**Selecting from crystals of four elements by transverse speed of sound**

Question: which of 13 crystals of four elements has a transverse speed of sound of 2.56 km/s, within 0.08 km/s? The transverse speed of sound is calculated for one candidate at a time with PBEsol in GPAW. Known volume per atom per candidate, taken from previous calculations:

| candidate | structure | volume per atom (Å³) |
|---|---|---|
| ScZrNi4Si4 | Cmmm | 13.5 |
| MgCd2Te2Se | P3m1 | 31.4 |
| ZrHfSiGe | P4/mmm | 19.2 |
| GaBSbAs | R3m | 20.4 |
| Li4Ga4Si3Ge | P-43m | 17.0 |
| Zn2Si2AsP3 | C2 | 19.4 |
| CaMgGe2O6 | R-3 | 12.3 |
| K2NaInF6 | Fm-3m | 15.8 |
| MgCd2SeS2 | P3m1 | 25.0 |
| TiAlIrRu | F-43m | 13.8 |
| AlGaCdTe4 | I-4 | 31.5 |
| MgZn2SeS2 | I-4m2 | 21.3 |
| CsGeI2Cl | P4/mmm | 36.3 |

Among crystals of four elements, those with a larger volume per atom have mostly had a lower transverse speed of sound in earlier results. The choice follows this trend.

Starting with CsGeI2Cl, the transverse speed of sound comes out as 1.75 km/s. Since the value is below the target, AlGaCdTe4 follows, with its smaller volume per atom of 31.5 Å³. It gives 1.79 km/s. Being below the target, this result points to a crystal with a smaller volume per atom. MgCd2SeS2, whose volume per atom is 25.0 Å³, gives 1.98 km/s. A smaller volume per atom should raise the result. Candidate Zn2Si2AsP3 (19.4 Å³) gives 3.71 km/s. The last two results, joined by a straight line, place the target near a volume per atom of 23.1 Å³. Of the remaining candidates, MgZn2SeS2 (21.3 Å³) is closest. Result 2.58 km/s. This crystal is the one sought. Search complete.